The task is to find, among 9 crystals of space group P3m1, one with a Fermi velocity of 9.2 ×10⁵ m/s, to within 0.2 ×10⁵ m/s. Each candidate is calculated separately with LDA in VASP.

Previous calculations provide the mean nearest-neighbour distance of each candidate. They are listed in the table below.

```
candidate  mean nearest-neighbour distance (Å)
GaCu                                      2.50
TiWN                                      2.06
Ge3C                                      2.12
MnPbAsP                                   2.38
TaWN                                      2.15
TaVC                                      2.07
ZnCuO2                                    1.92
In2SbN                                    2.32
PdTeSe                                    2.58
```

To choose among the candidates, we use what earlier results for crystals of space group P3m1 show: a larger mean nearest-neighbour distance mostly comes with a higher Fermi velocity.

First calculated is ZnCuO2, and the result is 2.3 ×10⁵ m/s. That is too low, so the next candidate has a larger mean nearest-neighbour distance: GaCu, with 2.50 Å. It gives 9.2 ×10⁵ m/s. The search ends with this crystal, after two runs.